Mean nearest-neighbour distance of InAg6Sn (P4/mmm) as a function of biaxial strain in the (001) plane

Which biaxial strain in the (001) plane gives InAg6Sn (P4/mmm) a mean nearest-neighbour distance of 2.817 Å within 0.006 Å? Calculations with r2SCAN in the unnamed plane-wave code answer this. Calculations are available only at -4.5, -3, -1.5 and 0 %.

The first run, at 0 %, gives 2.941 Å. The search moves to -1.5 %, because the value is too high and stretching a crystal usually moves its atoms apart. The result there is 2.907 Å. A straight line through the last two results puts the target near -5.5 %. We run the nearest available setting, -4.5 %, and get 2.821 Å. This meets the target within the tolerance, which ends the search.